The task is to find which of 12 crystals that contain carbon has a bulk modulus of 265 GPa, give or take 8 GPa. Each candidate is calculated in turn with PBEsol, using the unnamed code. The starting point is the formation energy of each candidate, which earlier calculations have already supplied:

| candidate | structure | formation energy (eV/atom) |
|---|---|---|
| NbVCO | P3m1 | -1.20 |
| TaNb2C3 | R32 | -0.22 |
| ZrTa2SiC4 | P3m1 | 0.00 |
| Ta2NbC3 | P-3m1 | -0.67 |
| ZrTiC2 | I4_1/amd | -0.85 |
| Mg2C | antifluorite | 0.24 |
| Zr2NbCN2 | I4mm | -1.38 |
| Ti2NbCN2 | I4/mmm | -1.45 |
| Be2C | antifluorite | -0.27 |
| LuB2C2 | P4/mbm | -0.44 |
| Nb6SiC2O3 | C2 | -0.97 |
| GeSn2C | P-4m2 | 0.63 |

Previous results for crystals that contain carbon point to a pattern. Those with a higher formation energy tend to have a lower bulk modulus, and this pattern steers the search.

Starting with LuB2C2, we find a bulk modulus of 194 GPa.

The result is below the target. Turning to a crystal with a lower formation energy, we pick ZrTiC2 (-0.85 eV/atom) and get 245 GPa.

Joining the last two results with a straight line points to a formation energy near -1.01 eV/atom. The closest remaining candidate is Nb6SiC2O3, at -0.97 eV/atom, which yields 251 GPa.

Since the value falls short, the search moves to NbVCO, whose formation energy of -1.20 eV/atom is lower. It gives 268 GPa.

That result lies within the tolerance, which makes this crystal the one being sought. The search ends after four runs.